# Searching crystals of space group Pm-3m for a chosen density

The target is a density of 6.1 g/cm³, within 0.2 g/cm³. The candidates are 11 crystals of space group Pm-3m. One candidate at a time is calculated with PBE in VASP.

The candidates and their known mean atomic masses are listed below.

```
candidate  mean atomic mass (u)
Y4Pb3                    139.60
Ti3Al2                    39.51
Na4Pd                     39.68
O                         16.00
YSb3As4                   94.23
Sc3InB                    52.10
Al4B3P                    21.42
Os3ReC                   153.78
AlCu6                     58.32
CaCr3Bi                   81.01
CsBa3C3                   82.99
```

Earlier results for crystals of space group Pm-3m show a trend. Those with a higher mean atomic mass mostly have a higher density. This guides the choice of candidate.

For Na4Pd, the first candidate, the density is 1.9 g/cm³. The result falls short. Next comes CaCr3Bi, with a higher mean atomic mass of 81.01 u. The calculation gives 4.5 g/cm³. The last two results, joined by a straight line, suggest a mean atomic mass of about 106.44 u. Among those left, YSb3As4 (94.23 u) is closest, and it gives 6.0 g/cm³. This crystal is the one that was looked for.